Task: set the pressure so that the density of CuAuPd2Sn2 (P-3m1) is 12.03 g/cm³, within 0.04 g/cm³. Method: PET-OMat-S. Program: UPET 0.3.1. Calculations can be done at 0, 2.5, 5, 7.5 and 10 GPa and at no other setting.

Run 1 is at 0 GPa. It gives 11.16 g/cm³.
The value is too low. We know that pressure raises the density. So we move to 2.5 GPa. The result is 11.40 g/cm³.
From the last two runs, a straight line puts the target at about 9.1 GPa. At 10 GPa, the closest setting, the run gives 12.02 g/cm³.
This is close enough. The search stops.